## Biaxial strain in the (0001) plane required for a target minimum direct gap in K5AuAsP (P6_3mc)

We want to find the biaxial strain in the (0001) plane that brings the minimum direct gap of K5AuAsP (P6_3mc) to 1.36 eV, within 0.01 eV. The minimum direct gap is calculated with HSE06@PBE, using GPAW 26.7.0. The calculations were performed on crystal structures previously relaxed with LDA. Only the settings -1.2, 0, +1.2 and +2.4 % can be used for the calculations.

We start at 0 %, which gives 1.41 eV. That is above the target, but one point does not tell which way to go. A run at +1.2 % gives 1.36 eV. This meets the tolerance, and no further runs are needed.